The task is to find the pressure at which Ag (fcc) has a product of resistivity and mean free path of 8.172 ×10⁻¹⁶ Ω m², within 0.010 ×10⁻¹⁶ Ω m², using PBEsol calculations in VASP 6.6.1. Not every setting is open to calculation. Runs can be carried out at 0, 1.5, 3, 4.5 and 6 GPa only.

To begin with, a calculation at 0 GPa yields 8.324 ×10⁻¹⁶ Ω m². With the first run at a limit of the range and its value too high, the remaining candidates all lie on one side. Trying 1.5 GPa next gives 8.268 ×10⁻¹⁶ Ω m². Going by a straight line through the last two runs, the target should be near 4.1 GPa. The nearest setting, 4.5 GPa, produces 8.167 ×10⁻¹⁶ Ω m². Close enough: the search is complete.